### Which strain along [001] under uniaxial stress gives the wanted volume per atom for InCuSe2 (I-42d)

The task is to find the strain along [001] under uniaxial stress at which the volume per atom of InCuSe2 (I-42d) reaches 24.332 Å³, within 0.008 Å³. Calculations with MACE-MPA-0+D3(BJ) in MACE 0.3.16 answer it. Settings are fixed in advance. They are -3, -2, -1 and 0 %, and runs are possible at these only.

At 0 %, the first calculation gives 24.399 Å³.

So far the result is too high. Since stretching a crystal usually gives it more volume, the search moves to -2 %. That run gives 24.317 Å³.

The runs at -2 % and 0 % lie on either side of the target. The setting -1 % lies between them. There the value is 24.358 Å³.

The target, 24.332 Å³, sits between two neighbouring settings. These are -2 % and -1 %. Each result is outside the tolerance. -2 % gives the nearer value, 24.317 Å³. Interpolating between them gives roughly -1.6 %.